## Matching a target effective electron mass across crystals that contain oxygen

This search asks which of 8 crystals that contain oxygen has an effective electron mass of 0.57 mₑ, within 0.02 mₑ. We calculate the effective electron mass with WC in FLEUR, one candidate at a time. The calculations start from structures already relaxed with PBE. The following table lists the minimum direct gap for each candidate, taken from earlier calculations.

```
candidate,structure,minimum direct gap (eV)
MgGa4CdO8,F-43m,2.08
BaTiO3,cubic perovskite,1.85
LiInO2,P-6m2,0.74
CaTiO3,cubic perovskite,2.29
Ge3SnO8,Cmmm,0.77
LaAlO3,cubic perovskite,3.53
SrTiO3,cubic perovskite,2.15
PbZrO3,I4/mcm,2.23
```

For crystals that contain oxygen, earlier results link a larger minimum direct gap to a larger effective electron mass in most cases, and the choice of the next candidate follows this trend.

1. The search begins with PbZrO3, which gives 0.30 mₑ.
2. Too low, so we choose LaAlO3, whose minimum direct gap is larger at 3.53 eV. Its result is 0.56 mₑ.

With this result inside the tolerance, the search is complete.